Among 11 crystals of three elements, one is sought whose effective electron mass is 0.33 mₑ within 0.03 mₑ. Calculations with r2SCAN in VASP are run on one candidate after another. We have the band gap for all candidates from earlier calculations. They are listed here.

```
candidate,structure,band gap (eV)
ZrSi4C5,R3m,1.0
MgMoO4,I4_1/a,2.7
NaCuO,I4/mmm,1.7
ZrHf3O8,Amm2,5.0
MoBiF6,R-3,2.2
AlGa2Sb3,Cm,0.6
Mg5Se2S3,R3m,3.4
Al3GaO6,Cm,4.5
Sc2C3N6,C2/m,2.1
LiTaSe3,R3c,1.0
Ca2AuP,Heusler,0.6
```

Earlier results for crystals of three elements show that those with a larger band gap mostly have a larger effective electron mass. We use this to choose the next candidate.

The search opens with NaCuO, whose effective electron mass is 0.65 mₑ.

That is too high, so next is a crystal with a smaller band gap. This is AlGa2Sb3, at 0.6 eV, and it gives 0.05 mₑ.

That is too low, so next is a crystal with a larger band gap. This is ZrSi4C5, at 1.0 eV, and it gives 0.34 mₑ.

That matches 0.33 mₑ within the tolerance, so this is our crystal.